At which biaxial strain in the (0001) plane does the strain normal to the plane of Co3Sn2S2 (R-3m) come to −0.6 %, within 0.1 %? This is determined here by calculations with PBE, carried out in GPAW 26.7.0. Only the settings -1, -0.5, +0.5 and +1 % were available for the runs.

We start at −0.5 %, where the calculation yields 0.3 %.

At this point the result is too high. It is known that a crystal that is stretched in a plane usually gets thinner across it. This points the search toward +0.5 %, where the value is −0.3 %.

From the last two runs, a linear estimate puts the target at about +1.00 %. The closest setting available is +1 %, and there the result is −0.6 %.

The result lies within the tolerance, and the search is complete after three runs.